Which of 8 crystals with the rock-salt structure has a band gap of 1.356 eV, within 0.200 eV? The band gap is calculated for one candidate at a time with TASK in GPAW. Each crystal structure had been relaxed with r2SCAN beforehand.

Below, the mean atomic mass is listed for each candidate. These values are already known.

| candidate | mean atomic mass (u) |
|---|---|
| SrSe | 83 |
| SnTe | 123 |
| BaS | 85 |
| PbS | 120 |
| SrO | 52 |
| PbSe | 143 |
| SnO | 67 |
| NaBr | 51 |

The choice of candidate follows a pattern seen earlier for crystals with the rock-salt structure. Where the mean atomic mass is higher, the band gap is mostly smaller.

1. For BaS, calculated first, the result is 3.693 eV.
2. The result is above the target. We turn to PbS, whose mean atomic mass is higher at 120 u, and obtain 1.433 eV.

This result lies within the tolerance, which identifies the crystal being searched for.